### Finding the biaxial strain in the (0001) plane that gives LaNi5 (P6/mmm) a chosen in-plane stress

The aim is to find the biaxial strain in the (0001) plane at which LaNi5 (P6/mmm) has an in-plane stress of 3.579 GPa, within 0.400 GPa. Each run is a PET-OMat-S calculation in UPET. The available settings are -1.6, -0.8, +0.8 and +1.6 %, and no others can be run.

At -1.6 %, the first value is -3.998 GPa. The current result is too low, and more stretching needs more tensile stress. The search therefore continues with +0.8 %, which gives 1.757 GPa.

By a linear estimate from the last two runs, the target lies at about +1.56 %. The next run uses the nearest setting, +1.6 %, and gives 3.418 GPa. This is within the tolerance, and the search ends after three runs.